# Exercise: choosing from crystals of three elements by minimum direct gap

Using HSE06 in VASP 6.6.1, we calculated the minimum direct gap of one candidate at a time, looking among 10 crystals of three elements for a value of 3.293 eV within 0.070 eV. All crystal structures had been relaxed beforehand with LDA. The table below listed the candidates with their mean atomic mass, which was known before the search began.

```
candidate         structure  mean atomic mass (u)
BaSnO3     cubic perovskite                    61
Hf5GeN8                  Pm                    77
TiPtGe         half-Heusler                   105
Al5InSb6               P31m                    82
Al2CS                  P3m1                    25
Cd2TeS                 P3m1                    96
ScInN2                 P3m1                    47
ScInN2                   Cm                    47
AlBAs2                  R3m                    47
Si2SnO6                C222                    30
```

For crystals of three elements, earlier results indicated that a higher mean atomic mass mostly went with a smaller minimum direct gap. We used this to choose among the candidates. A first run was made for Hf5GeN8, giving 2.554 eV. The last value fell short of the target, so BaSnO3, with its lower mean atomic mass of 61 u, was calculated next, giving 3.273 eV. The result was within the tolerance of the target, which identified this crystal as the one sought.